This section identifies a crystal among 13 point defects in crystals that contain scandium whose substitution energy equals 2.41 eV within 0.20 eV. Each candidate is calculated in turn with HSE06 in the unnamed plane-wave code. Earlier calculations give the following values of distance to the site's neighbours for the candidates.

```
candidate	crystal structure	defect	mean distance to neighbours (Å)
Sc3GeN2	P6_3/mmc	C-doped, cell of 36 atoms	2.252
Sc2C	CdI2 type	Na-doped, cell of 27 atoms	2.578
ScZrAgSe4	Imma	Lu-doped, cell of 28 atoms	2.806
Sc2BiP	P6_3/mmc	Sn-doped, cell of 32 atoms	3.002
Sc4Ge3	I-43d	Si-doped, cell of 28 atoms	2.850
Sc9ZrIn2	P4/mmm	Hf-doped, cell of 24 atoms	3.207
CaSc2O4	Cmcm	In-doped, cell of 42 atoms	2.278
ScInTe2	R3m	As-doped, cell of 28 atoms	2.745
Sc4GaPt3	R-3m	Si-doped, cell of 32 atoms	3.028
Sc4C3	I-43d	Y-doped, cell of 56 atoms	2.373
ScTaO4	P2/c	Bi-doped, cell of 24 atoms	2.083
Mg3Sc2Ru	P4/mmm	Ca-doped, cell of 54 atoms	3.271
ScInCu	P6_3/mmc	Y-doped, cell of 36 atoms	3.166
```

The choice of candidates follows a trend seen in earlier results for point defects in crystals that contain scandium. In these, a larger distance to the site's neighbours usually comes with a lower substitution energy.

The first candidate is Si-doped Sc4Ge3, whose substitution energy comes out at 0.31 eV.

To bring the value up, we move to Na-doped Sc2C, which has a smaller distance to the site's neighbours (2.578 Å). Its result is 2.49 eV.

This makes it the crystal sought, and the search stops here.